## Identifying a crystal with a specified effective hole mass among crystals that contain gallium

This section reports on a search among 14 crystals that contain gallium for one with an effective hole mass of 0.51 mₑ, with a tolerance of 0.03 mₑ. Each candidate is calculated in turn with TASK in GPAW. Prior to these calculations, the crystal structures had been relaxed with PBEsol.

Earlier calculations provide the band gap for every candidate, as set out in the following table.

```
candidate     structure  band gap (eV)
AlGaO3              R3m          4.707
GaP            wurtzite          2.327
AlGaInP3           P3m1          2.183
SrGa2As2         P2_1/c          1.984
GaN            wurtzite          3.142
Ga2AgAuS4        P222_1          1.542
ScGaN2             R-3m          2.258
Ga2O3              C2/m          3.947
AlGa2N3              Cc          3.785
GaAl3N4              Pm          4.978
Al5GaN6            P3m1          4.948
ZnBeGaCuS4          I-4          3.120
Al2GaAs3          I-4m2          2.365
GaAs        zinc blende          1.632
```

Among crystals that contain gallium, earlier results indicate that a larger band gap mostly goes with a larger effective hole mass. The selection of candidates is guided accordingly.

The search started from GaN, for which the calculated effective hole mass is 0.46 mₑ.

Since the value falls short of the target, the next candidate was chosen with a larger band gap. This is Ga2O3, at 3.947 eV, and the result was 3.05 mₑ.

Because the result is too high, a candidate with a smaller band gap followed, namely AlGa2N3 with 3.785 eV. The calculated value is 0.52 mₑ.

This crystal meets the requirement, and the search is accordingly closed.